This search looks for the pressure that gives TaCr2 (P6_3/mmc) a maximum zone-centre phonon frequency without LO shift of 422 cm⁻¹, within 2 cm⁻¹. Each run is a calculation with PBEsol in the unnamed code. Runs were possible at a fixed set of values, namely 0, 5, 10, 15 and 20 GPa.

At 0 GPa, the first calculation yields 397 cm⁻¹. The first result, from an end of the range, was too low. All remaining settings lie on one side of it. The next choice is 10 GPa. That run returns 423 cm⁻¹.

This meets the target closely enough, and the search ends. An exact 422 cm⁻¹ would lie at about 9.62 GPa, if we interpolate between the runs.